Aim: find the thickness of a film with (110) faces at which CsCl (CsCl type) has an electron affinity of 0.975 eV (tolerance 0.005 eV). Method: revPBE, run in GPAW. Before these runs the structures were relaxed with a different method, PBEsol. The available settings are 5.8, 8.6, 11.5 and 14.4 Å. No runs are possible between or beyond them.

Run 1, at 8.6 Å, gives 0.943 eV.

Result below target, direction not yet known. A further run at 11.5 Å gives 0.894 eV.

The value moved the wrong way. Switched to the opposite side, 5.8 Å, which gives 0.972 eV.

This is close enough to 0.975 eV, so the search ends here, after three runs.